Which biaxial strain in the (001) plane gives the wanted band gap for MgZnO2 (P4/mmm)

At which biaxial strain in the (001) plane does the band gap of MgZnO2 (P4/mmm) equal 4.43 eV, within 0.02 eV? Calculations with PBE0@PBE in GPAW settle it. The geometries were not relaxed in these runs. They had been relaxed with PBEsol before. Settings are fixed in advance. They are -3, -1.5, 0, +1.5 and +3 %, and runs are possible at these only.

First run: at 0 %, the value is 4.22 eV.

Too low so far. To find the direction, the next run is at -3 %. The result is 4.43 eV.

The result meets the target of 4.43 eV within the tolerance. The search stops after two runs.